The goal is the biaxial strain in the (001) plane at which Ca2Mn2N (P4/mmm) has a volume per atom of 19.39 Å³, to within 0.03 Å³. Each run uses PBE in Quantum ESPRESSO 7.5. The choice of setting is limited to -1, -0.5, 0, +0.5 and +1 %.

Start at 0 %. This gives 19.16 Å³. Current value: too low. Because stretching a crystal usually gives it more volume, we move to +0.5 %. Result: 19.33 Å³. The value moved toward the target but did not reach it. A run further on, at +1 %, gives 19.49 Å³. The search ends without a match. The target, 19.39 Å³, lies between the results for +0.5 % and +1 %, and both miss the tolerance. Closest: +0.5 %, giving 19.33 Å³. Linear interpolation puts the target near +0.69 %.